Which of the crystals of space group Pmma has the bulk modulus we need

I looked for one of 8 crystals of space group Pmma with a bulk modulus of 148 GPa within 4 GPa, calculating the candidates one by one with MACE-MPA-0 in MACE.

Here are the volumes per atom of the candidates, as known from previous calculations:

```
candidate  volume per atom (Å³)
TaVB4                      8.49
ZnGeSnO4                  13.50
ScVSi2                    14.93
HfNi2Si                   13.58
Al4CdCo                   16.48
Mn2Fe3Co3                 11.55
InCu2Sb                   19.44
HfTiGe2                   17.56
```

I chose candidates with one trend in mind: in earlier results for crystals of space group Pmma, those with a larger volume per atom tend to have a lower bulk modulus.

First up was InCu2Sb, at 69 GPa. The value falls short, which calls for a smaller volume per atom. Al4CdCo, with 16.48 Å³, gave 82 GPa. With the result too low, I turned to ZnGeSnO4, which has a smaller volume per atom (13.50 Å³), and obtained 131 GPa. A straight line through the last two results puts the target at a volume per atom of about 12.47 Å³. Of those left, Mn2Fe3Co3 comes nearest with 11.55 Å³, and it gave 148 GPa. So this is the crystal in question, and the search ended after four runs.